**Finding the biaxial strain in the (100) plane that gives BaSrZr2O6 (Amm2) a wanted band gap**

Question: what biaxial strain in the (100) plane gives BaSrZr2O6 (Amm2) a band gap of 5.09 eV, within 0.01 eV? Runs at several settings with HSE06@PBE in GPAW 26.7.0 answer it. Before these calculations, the structures had been relaxed with PBEsol. Possible runs are restricted to the settings -2, -1, 0, +1 and +2 %.

The first run, at 0 %, gives 5.15 eV.
The result lies above the target. To find the direction, a second point is calculated at +1 %. It gives 5.16 eV.
The value moved further from the target, so the next setting, -1 %, lies on the other side. It gives 5.12 eV.
The linear estimate from the last two runs is about -2.5 %. The nearest setting that can be used is -2 %. It gives 5.09 eV.
That is close enough to the target 5.09 eV, and the search ends after four runs.